The question here is which of 11 crystals of three elements reaches a maximum zone-centre phonon frequency without LO shift of 387.7 cm⁻¹, give or take 10.0 cm⁻¹. We calculated the maximum zone-centre phonon frequency without LO shift one candidate at a time, using PET-OMat-S in UPET. For every candidate the mean atomic mass is already known, and we list it here.

| candidate | mean atomic mass (u) |
|---|---|
| In2Ni2Cu (P3m1) | 82 |
| VSi4C5 (R3m) | 22 |
| InAlN2 (R-3m) | 42 |
| FeNiSn2 (P6/mmm) | 88 |
| Cd3SnO4 (P3m1) | 65 |
| La2Al3Sn (Pmm2) | 80 |
| Zr2Nb3N5 (P-6m2) | 53 |
| Zn2HgSe3 (P1) | 95 |
| Hg2As3I (C2/c) | 125 |
| SrTi2Si2 (P-3m1) | 48 |
| AgInTe2 (P-4m2) | 119 |

Earlier results for crystals of three elements show that those with a higher mean atomic mass mostly have a lower maximum zone-centre phonon frequency without LO shift. We used this to guide which candidate to try. For Zn2HgSe3, our first candidate, we get a maximum zone-centre phonon frequency without LO shift of 238.3 cm⁻¹. Since this is too low, the next candidate should have a lower mean atomic mass. We chose Cd3SnO4 (65 u) and got 445.0 cm⁻¹. The linear estimate from the last two results is a mean atomic mass of about 73 u. We chose La2Al3Sn, the nearest of those left at 80 u, and got 390.5 cm⁻¹. So this is the crystal we were looking for.